The volume per atom of Al4SbP3 (R3m) depends on the strain along [0001] under uniaxial stress. The setting at which it reaches 22.19 Å³, within 0.02 Å³, is located here by calculations with GFN1-xTB in tblite. The available settings are restricted to -2, -1, 0, +1 and +2 %, and no intermediate values can be computed.

The initial run is made at +1 %. It gives 22.31 Å³.

The next run uses 0 % and gives 22.19 Å³. This setting was chosen because the value so far was too high, and stretching a crystal usually gives it more volume. The run at 0 %, giving 22.19 Å³, satisfies the target of 22.19 Å³. In all, two runs were made.